The task is to find the share of S replaced by Te at which CaS (rock salt) has a Poisson's ratio of 0.230, to within 0.001. I use PBEsol in VASP for the runs. In this workflow I am limited to the settings 0, 25, 50, 75 and 100 %.

The run at 25 % comes first and gives 0.228. The value is below the target. With a single run I cannot tell which direction raises it, so I try 50 % next and get 0.233. No setting meets the target. Settings 25 % and 50 % are neighbours, and 0.230 falls between their results, yet both miss by more than the tolerance. I report 25 % as the closest, at 0.228, and note that linear interpolation puts the target near 35 %.